In this section, 11 crystals that contain selenium were searched for one with a maximum zone-centre phonon frequency without LO shift of 187.26 cm⁻¹ to within 8.00 cm⁻¹. The runs were made one after another with r2SCAN in the unnamed plane-wave code.

The table below lists the mean atomic mass of the candidates, which was known before the search began.

```
candidate       structure  mean atomic mass (u)
BeCd2Se2S           I-4m2                 70.64
CdSe             P4_2/mnm                 95.69
Zn2AlAgSe4          I-42m                 72.69
Zn3Cd3Se2S4          P3m1                 68.30
Cd2HgSe3             P3m1                110.39
RbCuSe       half-Heusler                 76.00
Mg5ZnSe6           P4/mmm                 55.06
YbSe            rock salt                126.01
ZrSe2            P4_2/nmc                 83.06
HfSnSe4              Imma                102.18
CdSnPb2Se4            R3m                120.18
```

Among crystals that contain selenium, a higher mean atomic mass had mostly gone with a lower maximum zone-centre phonon frequency without LO shift in earlier results. The choice of candidates followed this trend.

A first calculation, for ZrSe2, gave a maximum zone-centre phonon frequency without LO shift of 237.18 cm⁻¹. Since the result was too high, the search moved to CdSe, a crystal with a higher mean atomic mass of 95.69 u. Its value was 191.48 cm⁻¹. This crystal was therefore the one sought, and the search ended after two runs.